Dependence of the mean nearest-neighbour distance of TiVMnFe (P4mm) on pressure

We sought the pressure at which the mean nearest-neighbour distance of TiVMnFe (P4mm) reaches 2.453 Å, within 0.002 Å, using PET-OMAD-S calculations in UPET. Calculations are available only at 0, 2.5, 5 and 10 GPa.

A first calculation at 0 GPa yielded 2.470 Å. So far the result is too high. It is known that pressure usually brings the atoms closer together. The search therefore moves to 5 GPa. There the value is 2.452 Å. This meets the tolerance. In total, the search required two runs. Interpolating between the runs, exactly 2.453 Å would be reached at about 4.72 GPa.